### Tuning the uniaxial stress of SrAg2S2 (I4_1/amd) by strain along [110] under uniaxial stress

Target: a uniaxial stress of -0.315 GPa for SrAg2S2 (I4_1/amd), within 0.060 GPa. Setting: strain along [110] under uniaxial stress. Method: PET-OMat-S in UPET 0.3.1. Calculations are available only at -2, -1, +1 and +2 %.

The search begins at +2 %, with a result of 0.611 GPa.

The current result is too high. It is known that more stretching needs more tensile stress. The search therefore moves to -1 %, which gives -0.302 GPa.

This value is close enough to -0.315 GPa. The search is complete after two runs.